# Finding the biaxial strain in the (0001) plane that gives BaLiAs (P-6m2) the wanted volume per atom

For BaLiAs (P-6m2), we search for the biaxial strain in the (0001) plane that gives a volume per atom of 27.935 Å³, within 0.100 Å³. Each run uses SevenNet-l3i5 in SevenNet. Only -2.4, -1.2, 0, +1.2 and +2.4 % are available as settings for the runs.

The first run, at +2.4 %, gives 28.834 Å³. The current value is too high. Physics tells us that stretching a crystal usually gives it more volume. On that basis we pick +1.2 % next and get 28.281 Å³. From the last two runs, a linear estimate gives about +0.4 %. The nearest setting we can use is 0 %, and it gives 27.743 Å³. We find no setting that hits 27.935 Å³. The results for 0 % and +1.2 % sit on either side of it, both outside the tolerance. Of the two, 0 % is closer, with 27.743 Å³. A straight line through both results crosses 27.935 Å³ near +0.4 %.